Which of 8 crystals that contain nitrogen has a maximum zone-centre phonon frequency without LO shift of 641 cm⁻¹, within 6 cm⁻¹? The maximum zone-centre phonon frequency without LO shift is calculated with WC in Quantum ESPRESSO, one candidate at a time. The table below lists the mean nearest-neighbour distance for each candidate, taken from earlier calculations.

```
candidate  structure  mean nearest-neighbour distance (Å)
ScInN2        P4/mmm                               2.2797
NaN3            R-3m                               1.5189
HfN        rock salt                               2.2533
Sc3InN4        Pm-3m                               2.2614
YScN2         P4/mmm                               2.3392
InN         wurtzite                               2.1556
GaInN2          P3m1                               1.9953
InN        rock salt                               2.3247
```

Among crystals that contain nitrogen, a larger mean nearest-neighbour distance mostly goes with a lower maximum zone-centre phonon frequency without LO shift, according to earlier results. This helps us choose the next candidate. We start with HfN. The calculation gives 505 cm⁻¹. Since the value is too low, we look for a smaller mean nearest-neighbour distance. InN (wurtzite), at 2.1556 Å, gives 559 cm⁻¹. Drawing a straight line through the last two points, we expect the target near a mean nearest-neighbour distance of 2.0072 Å. The closest remaining candidate is GaInN2, at 1.9953 Å, which yields 644 cm⁻¹. The result fits the target of 641 cm⁻¹, so this is the crystal we wanted. In all, the search took three runs.